# Finding a crystal with a given volume per atom among crystals that contain lanthanum

The aim is to find a crystal among 13 crystals that contain lanthanum whose volume per atom is 29.98 Å³, accurate to 0.90 Å³. Candidates are run one at a time with revPBE in SIESTA.

The table below gives the mean atomic mass of each candidate, which is already known.

<table>
<tr><th>candidate</th><th>mean atomic mass (u)</th></tr>
<tr><td>LaHg (CsCl type)</td><td>170</td></tr>
<tr><td>LaTi2TaO8 (I-4m2)</td><td>45</td></tr>
<tr><td>LaCuSbCl (R3m)</td><td>90</td></tr>
<tr><td>La5Sn3 (P6_3/mcm)</td><td>131</td></tr>
<tr><td>LaNbO4 (P-4m2)</td><td>49</td></tr>
<tr><td>LaH3 (Fm-3m)</td><td>35</td></tr>
<tr><td>LaAs (rock salt)</td><td>107</td></tr>
<tr><td>NaLaHf2O6 (Cmmm)</td><td>61</td></tr>
<tr><td>CaLa2CrO6 (R-3)</td><td>47</td></tr>
<tr><td>LaPd2As2 (I4/mmm)</td><td>100</td></tr>
<tr><td>NaLaZr2O6 (Cmmm)</td><td>44</td></tr>
<tr><td>CaLa2SnO6 (R-3)</td><td>53</td></tr>
<tr><td>LaCuAsCl (R3m)</td><td>78</td></tr>
</table>

In earlier work on crystals that contain lanthanum, the volume per atom has generally been larger where the mean atomic mass is higher, so we pick candidates with that in mind.

1. The first candidate is LaH3, and its volume per atom comes out as 11.00 Å³.
2. Since the value is too low, a crystal with a higher mean atomic mass comes next. That is LaAs, at 107 u, and it yields 30.32 Å³.

The result meets the target of 29.98 Å³, so this is the crystal we wanted.